# Finding the biaxial strain in the (001) plane that gives SiO2 (Pna2_1) a target in-plane stress

The task is to find the biaxial strain in the (001) plane that gives SiO2 (Pna2_1) an in-plane stress of 0.7 GPa, to within 0.2 GPa. The runs use PBE in Quantum ESPRESSO. Calculations are available only at the following settings: -3, -1.5, +1.5 and +3 %.

At -3 %, the result is -1.6 GPa. The value so far is too low. Since more stretching needs more tensile stress, the next run moves to -1.5 %, which gives -0.8 GPa. Drawing a straight line through the last two results puts the target near +1.3 %. At the nearest setting, +1.5 %, the result is 0.8 GPa. That falls within the tolerance, which ends the search. It took three runs in total.

Each run mentioned so far appears in the table below, listed in the order of calculation.

```json
[
  {"strain (%)": -3, "in-plane stress (GPa)": -1.6},
  {"strain (%)": -1.5, "in-plane stress (GPa)": -0.8},
  {"strain (%)": 1.5, "in-plane stress (GPa)": 0.8}
]
```